We search 11 crystals of space group I-42d for one with an electronic permittivity of 8.4, within 0.2. One candidate at a time is calculated with r2SCAN in the unnamed code. The table below lists the minimum direct gap for each candidate. These values come from earlier calculations.

| candidate | minimum direct gap (eV) |
|---|---|
| AgPN2 | 3.1 |
| NaGaS2 | 3.3 |
| Si2GeN4 | 4.0 |
| LiAlO2 | 6.1 |
| LiInSe2 | 2.1 |
| Zn2SeS | 2.2 |
| ZnGeP2 | 1.6 |
| CdSiP2 | 1.6 |
| AlCuTe2 | 1.7 |
| MgGeP2 | 1.7 |
| ScCuS2 | 1.5 |

Earlier results for crystals of space group I-42d show that those with a larger minimum direct gap mostly have a lower electronic permittivity. This rule guides the choice of the next candidate. Starting with Si2GeN4, we obtain 4.7. The result is below the target. The next choice is a crystal with a smaller minimum direct gap: AlCuTe2, at 1.7 eV. It gives 8.6. This crystal meets the target of 8.4 within the tolerance. The search ends here, after two runs.